The goal is a crystal with a Debye temperature of 357.27 K, within 10.00 K, from among 11 crystals that contain tin. Each candidate is computed separately using HSE06 in the unnamed plane-wave code. The table lists the mean nearest-neighbour distance of each candidate, taken from earlier calculations.

```
candidate      structure  mean nearest-neighbour distance (Å)
CoSn              P6/mmm                               2.5704
CdSnO3               R3c                               2.0775
IrSn              P6/mmm                               2.7186
InAuSn      half-Heusler                               2.8780
Ge5SnN8               Pm                               1.8450
InNiSn      half-Heusler                               2.6672
Co2IrSn3            Cmmm                               2.6117
NiAu2Sn           P4/mmm                               2.7894
NiCuPd4Sn2          Pmmm                               2.7005
Y3Mg2Sn            P-3m1                               3.1746
ZrSn2               Cmcm                               2.9650
```

In earlier results for crystals that contain tin, the mean nearest-neighbour distance and the Debye temperature mostly move in opposite directions: a larger mean nearest-neighbour distance comes with a lower Debye temperature. The search uses this.

For the first candidate, CdSnO3, the calculated Debye temperature is 474.36 K. This is too high, so a crystal with a larger mean nearest-neighbour distance is next: CoSn, with 2.5704 Å. It gives 405.16 K. By a linear estimate from the last two results, the target corresponds to a mean nearest-neighbour distance near 2.9115 Å. InAuSn, with 2.8780 Å, is the closest remaining candidate and gives 158.65 K. A linear estimate places the target at a mean nearest-neighbour distance of about 2.6302 Å. Among those not yet calculated, Co2IrSn3 comes closest with 2.6117 Å. It yields 362.02 K. This crystal is the one sought, and the search ends.